**Matching a target volume per atom within crystals of space group Pm**

Aim: find which of 14 crystals of space group Pm has a volume per atom of 12.0 Å³, within 0.7 Å³. The volume per atom is calculated with PET-OMAD-S in UPET 0.3.1, one candidate at a time. Each candidate's mean atomic mass is already available:

| candidate | mean atomic mass (u) |
|---|---|
| Si3Ge2SnC2 | 46.5 |
| Si10GeSn4C | 52.5 |
| ScAlIn2N4 | 44.7 |
| Mg2Hg2Te3Se | 113.9 |
| Al2Ga2AsN3 | 38.8 |
| Ti3TaSi4 | 54.6 |
| Ag6AsPTe8 | 110.9 |
| Pb4TeSeS2 | 137.4 |
| ScAl2InN4 | 33.7 |
| Ge3Sn4C | 88.1 |
| YSc4InN6 | 39.0 |
| Si5Sn3 | 62.1 |
| Al2Ga2In4Sb5As3 | 92.9 |
| Ga2In4AsP5 | 69.0 |

Earlier results for crystals of space group Pm show a trend. Those with a higher mean atomic mass mostly have a larger volume per atom. This guides the choice of candidates.

1. The search starts with Ge3Sn4C. Result: 25.0 Å³.
2. This is too high. The next choice is ScAl2InN4, whose mean atomic mass is lower, at 33.7 u. It gives 12.4 Å³.

This is the crystal we were looking for. No further candidate is needed.